The aim is to find the biaxial strain in the (001) plane at which YSc2InN4 (I-4m2) has a volume per atom of 12.83 Å³, within 0.03 Å³. Method: optB88-vdW in CP2K. Runs are possible only at the following settings: -0.75, 0, +0.75 and +1.5 %.

A run at 0 % yields 12.78 Å³. The value so far is too low. Since stretching a crystal usually gives it more volume, the next setting is +0.75 %. It gives 12.91 Å³. Neither neighbour is within the tolerance: 0 % and +0.75 % bracket 12.83 Å³ but both miss. Closest: 0 %, at 12.78 Å³. A straight line between the two gives roughly +0.29 %.